Here is the question. At which biaxial strain in the (010) plane does the strain normal to the plane of Sc3In5N8 (Cmm2) reach 1.345 %, within 0.100 %? We answer it with PBEsol calculations in VASP 6.6.1. There are runs at -1.5, -0.75, +0.75 and +1.5 %. Those are the only settings we can use.

At +0.75 %, the first run gives -0.645 %. The value came out too low. What we know is that a crystal that is stretched in a plane usually gets thinner across it. So -0.75 % is the sensible next step. It gives 0.685 %. A linear estimate from the last two points puts the target near -1.49 %. We run at -1.5 %, the closest available setting. That gives 1.407 %. That is close enough to the target. The search took three runs.

Below is the full list of runs. Each row is one run, in the order it was made.

```
strain (%)  normal strain (%)
0.75                   -0.645
-0.75                   0.685
-1.5                    1.407
```